The task here is to pick out, from 13 crystals that contain indium, one with an estimated Vickers hardness of 4.1 GPa to within 0.1 GPa. The estimated Vickers hardness is calculated one crystal after another, using PBEsol in VASP 6.6.1.

The table lists the formation energy of each candidate, known from previous calculations.

```
candidate    structure  formation energy (eV/atom)
Al3InP4          P-4m2                     -0.4714
Al2GaIn3Sb6       P31m                     -0.0665
AlGa2InSb3P         Pm                     -0.1106
AlIn2AsP2           Cm                     -0.2882
AlGaIn2Sb4         I-4                     -0.0927
AlIn5As6          Pmm2                     -0.2270
AlGa2InP4        I-42m                     -0.3854
AlGa3InAs5        Imm2                     -0.2987
In2AsP           I-42d                     -0.1975
Al2InSb3         I-4m2                     -0.0900
AlGa2In3Sb6       P31m                     -0.0646
GaIn5SbP5         P3m1                     -0.1497
AlGa2In2Sb5        R3m                     -0.0763
```

Among crystals that contain indium, a higher formation energy has mostly gone with a lower estimated Vickers hardness in earlier results, so the search uses that as a guide.

The first run is for AlGa2InP4: 6.8 GPa.

That's too high, so next is a crystal with a higher formation energy: Al2GaIn3Sb6, at -0.0665 eV/atom. It gives 3.6 GPa.

A straight line through the last two results puts the target at a formation energy of about -0.1163 eV/atom. Among the remaining candidates, AlGa2InSb3P comes nearest, at -0.1106 eV/atom. It gives 4.1 GPa.

So this crystal is the one, and no further candidates need checking.